Which of 13 films that contain tin has an ionisation energy of 4.516 eV, within 0.200 eV? We calculate the ionisation energy with SCAN in VASP 6.6.1, one candidate after another. For the structures, we rely on a prior relaxation with PBE.

Earlier calculations give the band gap of each candidate, as the following table lists.

```
candidate          crystal structure              film  band gap (eV)
SnO2(0001)                    P3_221             6.4 Å          1.722
Ge4SnTe4S(11-20)                 R3m             8.4 Å          0.813
Si2Sn(100)                      C2/m  12.3 Å, H-capped          0.828
BeSnAs2(11-20)                   R3m             8.0 Å          0.503
SnPbSe2(100)                  P4/nmm             4.3 Å          1.515
TiSnO4(110)                   I4_1md             9.5 Å          2.751
PbSnS2(11-20)                   R-3m             8.4 Å          1.313
GeSnO4(100)                   Pmn2_1             9.3 Å          0.727
GeSn2Te2Se(11-20)               P3m1             8.7 Å          0.805
SnTe(001)                  rock salt            19.2 Å          0.390
SiGe2Sn(100)                    C2/m  20.5 Å, H-capped          0.190
Sn4PbTe5(110)                 I4/mmm             9.7 Å          0.400
SnSiO4(100)                  P-42_1m             9.1 Å          2.294
```

Among films that contain tin, a larger band gap mostly goes with a higher ionisation energy, according to earlier results. The search uses this to pick the next candidate. We calculate GeSnO4(100) first and obtain 7.021 eV. This is too high, so we turn to a crystal with a smaller band gap: SiGe2Sn(100), with 0.190 eV, which gives 4.426 eV. This crystal meets the target of 4.516 eV, and the search stops.